A search among crystals of space group Imm2 that contain phosphorus for a chosen lattice thermal conductivity at 300 K

Among 9 crystals of space group Imm2 that contain phosphorus, which one has a lattice thermal conductivity at 300 K of 40 W/(m K) to within 1 W/(m K)? We calculate the lattice thermal conductivity at 300 K with PET-OMat-S in UPET, taking one candidate at a time. Earlier calculations provide the transverse speed of sound of every candidate. These values are collected in the following table.

```
candidate   transverse speed of sound (km/s)
Al3P2N                                  4.68
In3Sb2P                                 2.06
GaIn4As2P3                              2.52
Al3Sb2P                                 3.00
Ga2InP3                                 3.08
GaIn4Sb2P3                              2.29
AlGa2AsP2                               3.42
Al3AsPN                                 4.13
Ga3Sb2P                                 2.57
```

We know from earlier results that, within crystals of space group Imm2 that contain phosphorus, a higher transverse speed of sound usually comes with a higher lattice thermal conductivity at 300 K, and we let this guide the choice. For Al3AsPN, the first candidate, the calculation yields 21 W/(m K). To raise the value, the next candidate is Al3P2N, with a higher transverse speed of sound, namely 4.68 km/s. Its result is 39 W/(m K). Since the result falls within the tolerance, the search ends with this crystal.